## A crystal with a chosen formation energy among crystals that contain niobium

The task is to find which of 13 crystals that contain niobium has a formation energy of -2.026 eV/atom, within 0.100 eV/atom. The formation energy is calculated for one candidate at a time, with PBE in the unnamed code. The table below gives the known mean atomic mass of each candidate.

```
candidate             mean atomic mass (u)
Ta3Nb3Sb2 (Pmm2)                    133.14
Sc2Nb2AgAu (P-1)                     96.76
TaNbP2 (Imm2)                        83.95
Ba3MgNb2O9 (P-3m1)                   51.07
NbVS4 (Pmma)                         45.35
ScNb2AlPb4O12 (Amm2)                 63.93
Ti3NbO8 (P2/m)                       30.37
TiNbAl6 (Cmmm)                       37.83
KLaNb2O6 (P4/mmm)                    45.98
NaLiNbSbO6 (R3)                      34.06
NbN (P-62m)                          53.46
Ti2NbO6 (P-3m1)                      31.63
HfTi2Ta2NbN6 (Pmm2)                  67.76
```

Earlier results for crystals that contain niobium show a trend. Those with a higher mean atomic mass mostly have a higher formation energy. This guides the choice. The rule applies only to crystals that contain niobium.

The opening candidate is NbVS4, with a result of -0.686 eV/atom. This lies above the target. The search moves to a lower mean atomic mass. The candidate is Ti3NbO8 (30.37 u), and it gives -2.901 eV/atom. The last two results define a straight line. It reaches the target at a mean atomic mass of roughly 36.29 u. TiNbAl6, at 37.83 u, is the nearest remaining crystal. It yields -0.415 eV/atom. A linear estimate from the last two results points to a mean atomic mass near 33.00 u. The closest candidate left is NaLiNbSbO6, with 34.06 u. Its result is -2.029 eV/atom. This is the crystal sought. The search is complete.